The aim was to find the biaxial strain in the (001) plane that brings the minimum direct gap of GePbSeS (Pm) to 1.92 eV, within a tolerance of 0.01 eV, on the basis of PBE0 calculations carried out in PySCF. Prior to these calculations, all structures were relaxed with rev-vdW-DF2. Runs can be carried out only at -2.4, -1.2, 0, +1.2 and +2.4 %, with no intermediate settings.

The first run, at -2.4 %, gives 1.77 eV.

With the first run placed at one end of the range of settings and its result too low, all remaining candidates lie on a single side. Among them, -1.2 % comes next, and it gives 1.80 eV.

The linear estimate based on the last two runs is about +3.6 %, and the closest setting that can be used, +2.4 %, gives 2.00 eV.

A straight line through the last two runs reaches the target at about +1.0 %. The nearest available setting is +1.2 %, which gives 1.92 eV.

The result lies close enough to 1.92 eV to fall within the tolerance, and no further runs are needed.